Using rSCAN in VASP, we calculate the minimum direct gap of 13 crystals that contain zinc one at a time until one reaches 4.130 eV, within 0.100 eV.

Each candidate's formation energy is known from earlier calculations. These values are shown below.

| candidate | formation energy (eV/atom) |
|---|---|
| MgZnSe2 (P3m1) | −1.14 |
| MgZnTe2O8 (P2) | −1.60 |
| ZnCd4Se5 (I-4m2) | −0.75 |
| MgZnO2 (R-3m) | −2.31 |
| CaZnSe2 (P3m1) | −1.31 |
| ZnCd2F6 (P-3m1) | −2.49 |
| Zn3SeS2 (P3m1) | −0.93 |
| ZnTe (zinc blende) | −0.56 |
| ZnBeSe2 (P3m1) | −0.85 |
| MgZnMo2O8 (P2) | −2.30 |
| ZnPt3O6 (Cmmm) | −0.88 |
| ZnSe (zinc blende) | −0.84 |
| Zn3HgS4 (P-4m2) | −0.78 |

Among crystals that contain zinc, a higher formation energy has mostly gone together with a smaller minimum direct gap in earlier results, and the search makes use of this. The first candidate is Zn3SeS2, and its minimum direct gap comes out as 2.108 eV. That falls short of the target, which points to a lower formation energy. The next candidate is MgZnMo2O8 (−2.30 eV/atom), and it yields 2.744 eV. Being below the target, this result leads us to ZnCd2F6, which has a lower formation energy of −2.49 eV/atom. The calculation returns 4.148 eV. This crystal is therefore the one being looked for, and the search stops.